## Selecting from crystals of two elements by mean nearest-neighbour distance

Among 16 crystals of two elements, the search is for one with a mean nearest-neighbour distance of 1.9296 Å within 0.0400 Å, using PET-MAD-S 1.6 calculations in UPET 0.3.1, one candidate at a time.

Known in advance, the mean atomic mass of the candidates is shown below.

```
candidate,structure,mean atomic mass (u)
AlSb,NiAs type,74.37
HfGe,P-3m1,125.56
ZnNi,CsCl type,62.04
GeC,R-3m,42.32
CdTe,wurtzite,120.00
Lu2Se3,Immm,117.37
VN,P-62m,32.47
Zn2Ge,antifluorite,67.80
AgW3,P2/m,164.85
Ga2Cu,P4/mmm,67.66
Ge7Sn,Cm,78.39
RbH,rock salt,43.24
ZrZn2,cubic Laves,73.99
Ta3Nb,Cmmm,158.94
Ti2N,rutile,36.58
TiPt,Pmma,121.47
```

Earlier results for crystals of two elements show that those with a higher mean atomic mass mostly have a larger mean nearest-neighbour distance, and this guides the choice.

The first candidate is Ta3Nb, with a mean nearest-neighbour distance of 2.8613 Å. With the result too high, RbH is chosen for its lower mean atomic mass of 43.24 u. It yields 2.9886 Å. Against the rule of thumb, RbH takes the result further from the target. The mean atomic mass alone does not decide, and the search goes on. Since the result is above the target, the next candidate has a lower mean atomic mass. The choice is VN (32.47 u), which gives 1.9238 Å. With this result, the crystal sought has been found.